# Searching among crystals that contain zirconium for a target longitudinal speed of sound

The aim here is to identify, among 8 crystals that contain zirconium, a crystal whose longitudinal speed of sound equals 6.45 km/s within 0.06 km/s. Candidates are calculated one after another with PET-MAD-S 1.6 in UPET 0.3.1.

The mean nearest-neighbour distance of each candidate is known from earlier calculations and is listed below.

| candidate | structure | mean nearest-neighbour distance (Å) |
|---|---|---|
| ZrTi2N3 | Immm | 2.140 |
| ZrWS2 | Pmm2 | 2.516 |
| ZrTaSi2Ge2 | P2 | 2.633 |
| ZrHfN2 | P6_3/mmc | 2.258 |
| ZrSnSe2S2 | Cm | 2.613 |
| Zr5HfCN5 | Cm | 2.283 |
| ZrRuSi2 | Pmc2_1 | 2.511 |
| Ba3ZrSn2O9 | P-3m1 | 2.242 |

For crystals that contain zirconium, earlier results suggest that a larger mean nearest-neighbour distance usually accompanies a lower longitudinal speed of sound, and the candidates are chosen with this in mind. For ZrSnSe2S2, the first candidate, the calculation yields 3.88 km/s. To raise the result, the search moves to a smaller mean nearest-neighbour distance, selecting Ba3ZrSn2O9 (2.242 Å). The value obtained is 6.54 km/s. A straight line through the last two results places the target at a mean nearest-neighbour distance of about 2.255 Å. Of the remaining candidates, ZrHfN2 comes closest, with 2.258 Å, and gives 6.42 km/s. This crystal thus satisfies the criterion, and the search ends here.